At what biaxial strain in the (0001) plane does GaInP2 (P3m1) reach a band gap of 0.550 eV, to within 0.010 eV? Calculations with PBEsol in VASP 6.6.1 can settle this. You can't pick an arbitrary value here. Runs are possible only at -1.5, -0.75, 0, +0.75 and +1.5 %.

The run at 0 % is the starting point, and it yields 0.607 eV. Too high, but a single run doesn't show the trend. A second run at -1.5 % gives 0.697 eV. Drawing a straight line through the last two points puts the target near +0.95 %. The closest setting I can use is +0.75 %, and it gives 0.552 eV. That meets the target within the tolerance, and the search ends here.